The task is to find the shear strain between [110] and [001] at which the minimum direct gap of BP (zinc blende) reaches 3.602 eV, within 0.030 eV. This is determined by calculations with mBEEF in VASP. Calculations are available only at the following settings: 0, +1.5, +3 and +4.5 %.

The first run, at 0 %, gives 3.783 eV. Because the first run was made at an end setting and gave a value above the target, the search can continue on one side only. The next run uses +3 % and gives 3.372 eV.

A straight line through the last two points meets the target at about +1.3 %, so the next run is at +1.5 %, the nearest available setting. It gives 3.582 eV. The deviation from the target is within the tolerance, which ends the search.